The aim was to find the biaxial strain in the (001) plane that brings the mean nearest-neighbour distance of MgTe (rock salt) to 2.938 Å, within a tolerance of 0.001 Å, on the basis of PBEsol calculations carried out in VASP. Runs can be carried out only at 0, +0.5, +1 and +1.5 %, with no intermediate settings.

A first calculation at 0 % gives a value of 2.953 Å.
With the first run placed at one end of the range of settings and its result too high, all remaining candidates lie on a single side. Among them, +1 % comes next, and it gives 2.938 Å.
The value is within the tolerance, which ends the search.